Calculations with rev-vdW-DF2 in CP2K were used to establish at which strain along [1-100] under uniaxial stress the uniaxial stress of InGe2SbTe5 (P3m1) comes to 0.74 GPa, with a tolerance of 0.10 GPa. Calculations are available only at -3, -1.5, +1.5 and +3 %.

At +3 %, the first calculation yielded 1.40 GPa. Because more stretching needs more tensile stress, a result that is too high indicates on which side the next setting lies. +1.5 % was therefore run, giving 0.70 GPa. The target of 0.74 GPa is thereby met within the tolerance, and the search was stopped. If exactly 0.74 GPa is required, interpolation between the runs gives a setting of about +1.59 %.